## Target density in crystals that contain nitrogen: a candidate search

For 12 crystals that contain nitrogen, the aim is to find one with a density of 3.489 g/cm³ (tolerance 0.200 g/cm³). The density was obtained one candidate at a time, using r2SCAN in the unnamed plane-wave code.

The known values of mean atomic mass for all candidates are given in the following table.

\begin{tabular}{lr}
\hline
candidate & mean atomic mass (u) \\
\hline
Ga2PN (P4/mmm) & 46 \\
YN (rock salt) & 51 \\
Sc3Al3Ga2In3BN12 (P3) & 37 \\
AlInSbN (R3m) & 69 \\
AlIn5Sb4AsN (Pm) & 98 \\
TiTa2Nb2N5 (I4/mmm) & 67 \\
Al2PN (R-3m) & 25 \\
CsCN (Amm2) & 53 \\
Si5GeN8 (R-3m) & 23 \\
Ti2CN (R-3m) & 30 \\
La3Ta2N3O4 (I-4m2) & 74 \\
AlGaIn4N6 (Cm) & 53 \\
\hline
\end{tabular}

Previous results on crystals that contain nitrogen were used as a guide. For these, a higher mean atomic mass has mostly been accompanied by a higher density. The search begins with AlInSbN. Its density comes out as 5.337 g/cm³. Too high a value is obtained, so the search moves to a lower mean atomic mass. YN, at 51 u, gives 5.826 g/cm³. With YN, the value moved away from the target, which the rule of thumb did not predict. Mean atomic mass therefore does not account for everything, and more candidates are tried. To bring the result down, Al2PN was tried, having a lower mean atomic mass of 25 u. It gives 3.472 g/cm³. This crystal meets the tolerance and is the one that was looked for.